Target: a volume per atom of 16.72 Å³ (within 0.10 Å³) for AlAs (rock salt). The share of As replaced by P is varied and each setting is calculated with r2SCAN in GPAW. Calculations are available only at 0, 25, 50, 75 and 100 %.

The search begins at 50 % with a result of 17.19 Å³. Since the result exceeds the target and a single run cannot show the direction, 25 % is tried next. The result is 17.72 Å³.

A linear estimate through the last two points gives about 72 %, so the next run is at 75 %. It yields 16.66 Å³. The result lies within the tolerance, and the search stops here.

The table that follows lists each run described above, in order.

```
share replaced (%),volume per atom (Å³)
50,17.19
25,17.72
75,16.66
```